At which thickness of a film with (110) faces does the ionisation energy of BP (zinc blende) reach 5.71 eV, within 0.01 eV? Calculations with vdW-DF-C09 in SIESTA 5.4.2 answer this. Before these calculations, each structure was relaxed with PBE. Settings other than 6.4, 11.3, 16.1 and 20.9 Å are not available.

Starting at 20.9 Å gives 5.45 eV.

Since the first run, at an extreme setting, came out too low, only the settings on one side remain. Setting 16.1 Å follows and gives 5.46 eV.

Not far enough yet. Continuing to 11.3 Å gives 5.51 eV.

The change went the right way but not far enough. At 6.4 Å, further on, the result is 5.71 eV.

The target of 5.71 eV is met at 6.4 Å with 5.71 eV, after four runs.